At which strain along [1-100] under uniaxial stress does the mean nearest-neighbour distance of HfSe2 (CdI2 type) reach 2.6617 Å, within 0.0008 Å? I answer this question with rev-vdW-DF2 calculations in CP2K 2026.2. The settings at which I am able to carry out runs are -1.6, -0.8, 0, +0.8 and +1.6 %.

A run at 0 % comes first, and it yields 2.6755 Å. My result is too high at this point. Since stretching a crystal usually moves its atoms apart, the next setting should be −0.8 %. It gives 2.6683 Å. The linear estimate from the last two runs puts the target at about −1.53 %. The nearest setting I can use is −1.6 %, and there I get 2.6613 Å. With this I have reached 2.6617 Å within the tolerance, after three runs in all.